**Finding a crystal with a wanted refractive index among crystals of three elements**

We calculate the refractive index of 12 crystals of three elements with PBE in Quantum ESPRESSO, one candidate at a time, until one comes within 0.060 of 3.097.

Each candidate's minimum direct gap is known from previous calculations and is listed below.

```
candidate         structure  minimum direct gap (eV)
Mg2PBr                 P3m1                      1.8
Si5PbC6                P31m                      2.6
ZrTiO4              P-42_1m                      2.4
SrHfO3     cubic perovskite                      4.2
Rb2PdC2               P-3m1                      1.5
AlInP2                  R3m                      1.4
MgV2O6                 C2/m                      2.6
TiSiO4                F-43m                      4.2
CaCN2                  R-3m                      4.4
HgHF           half-Heusler                      1.3
LiAgF2                I-42d                      1.4
Mg3ZnO4               Pm-3m                      3.2
```

Earlier results for crystals of three elements show that those with a larger minimum direct gap mostly have a lower refractive index. This guides which candidate to try next.

To begin, we calculate SrHfO3 and obtain 2.072. The result is below the target. Next is Mg2PBr, whose minimum direct gap is smaller at 1.8 eV, and it comes out at 2.417. Since we fell short, the next choice is HgHF, with a smaller minimum direct gap of 1.3 eV. Its result is 3.294. Above target. Going to a larger minimum direct gap, we calculate Rb2PdC2 (1.5 eV) and get 2.245. Too low, so we pick a candidate with a smaller minimum direct gap. AlInP2 has 1.4 eV and gives 3.074. This is the crystal we were looking for, and the search ends here.